**Candidate search for a given shear modulus among crystals of space group Pm**

15 crystals of space group Pm are candidates. Goal: shear modulus 46.95 GPa within 4.00 GPa. The shear modulus of each is computed in turn with SevenNet-l3i5+D3(BJ) in SevenNet.

For each candidate, the mean nearest-neighbour distance is already available from earlier calculations. Values are listed below.

| candidate | mean nearest-neighbour distance (Å) |
|---|---|
| PtSnSe2S2 | 2.49 |
| Li2C2SN2O | 1.45 |
| ZrHfSe3S | 2.61 |
| BiSb3Te4Se2 | 2.95 |
| InBi2SbTe4S2 | 2.87 |
| Bi4Te2SeS3 | 2.85 |
| SiGePb2O8 | 1.93 |
| LaLu2YO6 | 2.23 |
| In4Se3S | 2.61 |
| ZrHfSiGeO8 | 1.91 |
| SiGeSnN4 | 1.82 |
| WMo3Te2Se6 | 2.56 |
| W3MoTe2Se6 | 2.57 |
| BaSrTe2O6 | 2.06 |
| Si2GeSnO8 | 1.84 |

Earlier results for crystals of space group Pm show that those with a larger mean nearest-neighbour distance mostly have a lower shear modulus. This guides the choice of candidates. First candidate: WMo3Te2Se6. Its shear modulus is 17.54 GPa. That is too low. Next comes a crystal with a smaller mean nearest-neighbour distance: LaLu2YO6, at 2.23 Å. It gives 46.78 GPa. This crystal satisfies the search for 46.95 GPa. Total: two runs.